## Finding the share of Zn replaced by Cu at which Zn5CdTeSe5 (Cm) reaches a target maximum gap near the Fermi level

For Zn5CdTeSe5 (Cm), I determine with r2SCAN calculations in the unnamed code the share of Zn replaced by Cu at which the maximum gap near the Fermi level comes to 1.393 eV within 0.010 eV. For this question I was limited to 0, 6.67, 10 and 20 %.

I start at 10 % and obtain 1.362 eV.

This is too low, and a single run does not show which direction to take, so I run a second calculation at 6.67 %. It gives 1.374 eV.

Drawing a straight line through the two most recent results, I place the target at about 1.4 %. The calculation at 0 %, the closest setting available, yields 1.423 eV.

No setting met the target. The target of 1.393 eV lies between the results for 0 % and 6.67 %, which are neighbouring settings, but neither result is within the tolerance. The closest is 6.67 %, with 1.374 eV. A linear interpolation between the two suggests the target would be reached at about 4.1 %.